## Finding the biaxial strain in the (0001) plane at which MgGeN2 (P3m1) has the desired mean nearest-neighbour distance

At what biaxial strain in the (0001) plane does the mean nearest-neighbour distance of MgGeN2 (P3m1) reach 1.850 Å, within 0.001 Å? This is determined by calculations with LDA in CP2K 2026.2. The runs are restricted to the settings -1, -0.5, 0, +0.5 and +1 %. Intermediate values cannot be computed.

A first run is made at +1 %. It gives 1.861 Å. The value obtained is too high. Physically, stretching a crystal usually moves its atoms apart. The search accordingly proceeds to +0.5 %, with a result of 1.857 Å. From a straight line through the last two points, about -0.37 % is expected to meet the target. The nearest setting is -0.5 %, and it gives 1.850 Å. The target is 1.850 Å, and this result falls within the tolerance. The search ends after three runs.